The question is at which strain along [001] under uniaxial stress the uniaxial stress of Si5Ge3Sn2 (Cm) reaches -1.2 GPa, within 0.2 GPa. Calculations with r2SCAN in VASP 6.6.1 provide the answer. Only the settings -1.5, -0.75, +0.75 and +1.5 % can be examined, as the runs are restricted to these values.

The value obtained at +0.75 %, the starting point, is 1.1 GPa. Because more stretching needs more tensile stress, a result that is too high points to the side of the range where -0.75 % lies, and the run at that setting gave -1.2 GPa. That result falls within the tolerance, which brought the search to an end.